Using PET-OMAD-S in UPET 0.3.1, we go through 13 crystals that contain silver one by one, looking for a bulk modulus of 226.8 GPa within 7.0 GPa.

Earlier calculations give the formation energy of each candidate, listed below.

| candidate | structure | formation energy (eV/atom) |
|---|---|---|
| In3Ag3TeSe5 | Cm | −0.295 |
| AgAuPt2 | C2/m | −0.001 |
| In2Ag3Au3 | P-6m2 | −0.104 |
| ZnAgPt6 | P4/mmm | −0.150 |
| LiCu2AgTe2 | P-3m1 | −0.160 |
| CdAg2SnTe3S | Cc | −0.182 |
| AgPtRh3 | R3m | 0.096 |
| InAg3Au3Sn | P3m1 | −0.084 |
| In3Ag3SnSb | Pm | 0.019 |
| CuAg5Sn6 | R-3 | 0.009 |
| CuAg4AuSn6 | R-3 | −0.028 |
| NaSc2AgTe4 | P4/mmm | −0.835 |
| Ag2HgSnSe3S | Cm | −0.211 |

Among crystals that contain silver, a higher formation energy has mostly gone with a higher bulk modulus in earlier results. We use that to guide the choice. To start, we calculate NaSc2AgTe4 and get 55.2 GPa. Below the target. In3Ag3TeSe5 has a higher formation energy, −0.295 eV/atom, and gives 62.2 GPa. That is too low, so a crystal with a higher formation energy is next: AgPtRh3, whose formation energy is 0.096 eV/atom. It gives 229.4 GPa. This crystal meets the requirement, which finishes the search after three runs.